**Determination of the strain along [111] under uniaxial stress that gives ZrCu (CsCl type) a prescribed volume per atom**

For ZrCu (CsCl type), the strain along [111] under uniaxial stress is sought at which the volume per atom equals 17.53 Å³, within 0.02 Å³. Calculations with MEAM, carried out in LAMMPS, provide the answer. It should be understood that results can be obtained solely at 0, +1.5, +3 and +4.5 %.

The search begins at +4.5 %, where the value obtained is 17.66 Å³.

The value obtained so far is too high. Since stretching a crystal usually gives it more volume, the next run is made at +3 %, which gives 17.54 Å³.

This value lies within the tolerance, so no further runs are needed.